## Which of the crystals of four elements had the band gap we wanted

The question was which of 12 crystals of four elements had a band gap of 1.50 eV, within 0.10 eV. We calculated the band gap one candidate at a time, with GLLB-SC in GPAW 26.7.0. All the crystal structures had been relaxed beforehand with PBE, and those were the structures the calculations used.

The table below gave the mean atomic mass of each candidate, known before the search started.

```
candidate,structure,mean atomic mass (u)
Cd6Te3Se2S,Cm,104
ZrTiPb2O6,Amm2,65
Mg2GeSnN4,Pc,37
Zr2TiPb3O9,Cm,66
BaCdSbF,P4/nmm,98
BaSrTi2O6,P4/mmm,42
Mg2SiSnP4,I-4,40
CdPbTeSe,R3m,132
BeCd2SeS2,Imm2,63
Zn5Cd5Se8S2,Cm,79
BeCd2SeS2,P3m1,63
BaPbPI,Pmm2,126
```

Earlier work on crystals of four elements had shown that a higher mean atomic mass mostly meant a smaller band gap, so we chose accordingly. We picked BeCd2SeS2 (Imm2) to start with, and it came out at 2.33 eV. It was too high, so we went for a crystal with a higher mean atomic mass. That was Zn5Cd5Se8S2, at 79 u, and it came out at 1.50 eV. This was the crystal we wanted, so we stopped there.